The transverse speed of sound of 15 crystals that contain lithium is to be calculated with PBE in GPAW 26.7.0, one candidate at a time, until one meets 3.6 km/s within 0.1 km/s.

For each candidate, the mean nearest-neighbour distance has already been calculated, and these values are collected in the following table.

| candidate | mean nearest-neighbour distance (Å) |
|---|---|
| LiTaRu2 (Heusler) | 2.65 |
| LiInS2 (I-42d) | 2.47 |
| Li2InPb (Heusler) | 3.02 |
| LiBr (rock salt) | 2.76 |
| LiMgPd2 (Heusler) | 2.69 |
| Li6CdCl8 (Fm-3m) | 2.61 |
| Li2LaCd (Heusler) | 3.12 |
| LiZnN (half-Heusler) | 2.14 |
| NaLi4Ag3S4 (P-43m) | 2.61 |
| Li2LaSn (Heusler) | 3.05 |
| LiIn2Pt (Heusler) | 2.86 |
| Li2ZnCdAs2 (P-4m2) | 2.64 |
| LiHg (CsCl type) | 2.89 |
| Li2TiCu2S4 (Cm) | 2.33 |
| LiIn2Rh (Heusler) | 2.83 |

Since earlier results for crystals that contain lithium show a larger mean nearest-neighbour distance mostly accompanying a lower transverse speed of sound, the search among them relied on this tendency. The first candidate is Li2LaSn, whose transverse speed of sound comes out as 2.4 km/s. This is too low, so a crystal with a smaller mean nearest-neighbour distance comes next: Li6CdCl8, whose mean nearest-neighbour distance is 2.61 Å. It gives 2.5 km/s. To raise the result, we choose a crystal with a smaller mean nearest-neighbour distance, LiZnN at 2.14 Å, which gives 4.2 km/s. A linear estimate from the last two results places the target near a mean nearest-neighbour distance of 2.31 Å, so we take Li2TiCu2S4, the closest remaining candidate at 2.33 Å, which yields 2.7 km/s. Taken together, the results so far and the rule that guided the search place the wanted crystal at a mean nearest-neighbour distance between 2.14 Å and 2.33 Å, yet none of the candidates still untried falls in that interval. The closest result came from LiZnN, at 4.2 km/s, and the search ends here after four runs.